# Matching a desired defect formation energy among point defects in crystals that contain hafnium

The task is to pick out, among 9 point defects in crystals that contain hafnium, one with a defect formation energy of 2.8 eV, within 0.1 eV. Each candidate is calculated in turn with PBE in VASP.

The table below gathers the maximum shift of a host atom of each candidate, taken from earlier calculations.

| candidate | crystal structure | defect | max. shift of a host atom (Å) |
|---|---|---|---|
| ZrHfTi2O8 | I-4 | Ti vacancy (site 1 of 2), cell of 23 atoms | 0.29 |
| ZrHf3O8 | Pmm2 | Zr-on-Hf antisite (site 1 of 2), cell of 24 atoms | 0.02 |
| Zr3HfN4 | I4/mmm | Zr-on-Hf antisite, cell of 32 atoms | 0.04 |
| Zr2HfN3 | P-3m1 | N vacancy (site 3 of 3), cell of 35 atoms | 0.07 |
| ZrHfPtS6 | – | Hf-on-Pt antisite, sheet, cell of 36 atoms | 0.11 |
| ZrHfCrN3 | P3m1 | Cr-on-Zr antisite, cell of 24 atoms | 0.13 |
| HfMoCN | P3m1 | Mo vacancy, cell of 35 atoms | 0.15 |
| Mg14HfSn | Amm2 | Mg vacancy (site 7 of 7), cell of 31 atoms | 0.10 |
| Hf2TiN3 | P-3m1 | Hf vacancy (site 1 of 2), cell of 47 atoms | 0.11 |

The choice is guided by a trend seen in earlier results for point defects in crystals that contain hafnium: those with a larger maximum shift of a host atom mostly have a higher defect formation energy as well.

First in line is the Hf vacancy in Hf2TiN3, with a calculated defect formation energy of 2.2 eV.

The value lies below the target. A larger maximum shift of a host atom is needed, and the Cr-on-Zr antisite in ZrHfCrN3, with 0.13 Å, gives 2.8 eV.

That is within the tolerance, so this crystal is the one the search was looking for, found after two runs.